The target is a lattice parameter c of 12.01 Å for MoAsI (Pnma), with a tolerance of 0.02 Å. We vary the pressure and compute each setting with LDA in CP2K. We restrict the calculations to the settings 0, 2, 4 and 6 GPa, since the setup admits no others.

The first run, at 0 GPa, gives 12.35 Å. The current value is too high. Since pressure usually shortens the lattice parameters, the search moves to 2 GPa, which gives 12.15 Å. From a linear estimate through the last two points, the target lies at about 3.4 GPa. At the nearest setting, 4 GPa, we find 12.01 Å. The value falls within the tolerance. We stop the search.